The task is to set the share of Te replaced by S so that the bulk modulus of AlTe (rock salt) is 64.7 GPa, give or take 1.0 GPa. We use r2SCAN calculations in GPAW. The runs are limited to 0, 25, 50, 75 and 100 %.

We begin with a run at 100 %. It gives 80.2 GPa. The search started at one end of the range, and the result was too high. That leaves only the settings on one side. I chose 75 % for the next run. The result was 71.4 GPa.

From the last two runs, a straight line puts the target near 56 %. We use 50 %, which is nearest. This gives 64.8 GPa. This result is within the tolerance. The search took three runs in total.